This section determines the pressure for which Si3C2 (Imm2) has a mean nearest-neighbour distance of 1.941 Å, with a tolerance of 0.003 Å. The calculations were done with VASP 6.6.1 at the PBE level. Calculations are available only at the following settings: 0, 5, 10, 15 and 20 GPa.

Run 1 at 5 GPa gives 1.956 Å.

Pressure usually brings the atoms closer together, and the value so far is too high. The next run accordingly uses 10 GPa and yields 1.939 Å. The result is within the tolerance, so no further runs are needed. Total: two runs.